Target: formation energy of -0.690 eV/atom ± 0.090 eV/atom among 9 crystals of three elements. Candidates are calculated one by one with SevenNet-l3i5 in SevenNet.

The table lists the mean atomic mass, known beforehand, for each candidate.

| candidate | structure | mean atomic mass (u) |
|---|---|---|
| Mg2SnO4 | I-42d | 33 |
| NbMo3N4 | Pm-3m | 55 |
| Sc2AlN3 | R3 | 26 |
| Co3Ni2Pd5 | P3m1 | 83 |
| Zr3SiO8 | P4/mmm | 36 |
| Co2AuSn | P-6m2 | 108 |
| LiInS2 | P3m1 | 46 |
| MgCd3O4 | Cmmm | 53 |
| LiGa2Pd | Heusler | 63 |

In earlier results for crystals of three elements, mean atomic mass and formation energy mostly rise together: a higher mean atomic mass goes with a higher formation energy. The next candidate is chosen on that basis. Starting with NbMo3N4: -0.315 eV/atom. To bring the value down, LiInS2 is chosen for its lower mean atomic mass (46 u). Result: -0.678 eV/atom. This crystal is the one that was looked for, and the search ends.